We look for a crystal with a maximum zone-centre phonon frequency without LO shift of 345 cm⁻¹, allowing 20 cm⁻¹. There are 9 candidates, all crystals that contain sodium. The calculations use CHGNet 0.3.0 in the chgnet package, one candidate at a time.

Earlier calculations provide the bulk modulus. The table shows it for each candidate.

| candidate | structure | bulk modulus (GPa) |
|---|---|---|
| NaLuCo4O8 | F-43m | 123 |
| Na2FeCoF6 | C2/m | 41 |
| NaH | rock salt | 33 |
| NaHf2FeO6 | Amm2 | 133 |
| Na2VOsO6 | R-3 | 123 |
| NaLaTaAlO6 | F-43m | 173 |
| Na2TaOsO6 | R-3 | 116 |
| Na2CoSnO4 | C2/m | 74 |
| Na2MnFeF6 | C2/m | 44 |

Earlier results for crystals that contain sodium show that a higher bulk modulus mostly goes with a higher maximum zone-centre phonon frequency without LO shift. We use this to choose. The calculation for Na2VOsO6 comes first. It gives a maximum zone-centre phonon frequency without LO shift of 699 cm⁻¹. That is too high. So a crystal with a lower bulk modulus is next: Na2MnFeF6, with 44 GPa. It gives 348 cm⁻¹. This is the crystal we were looking for.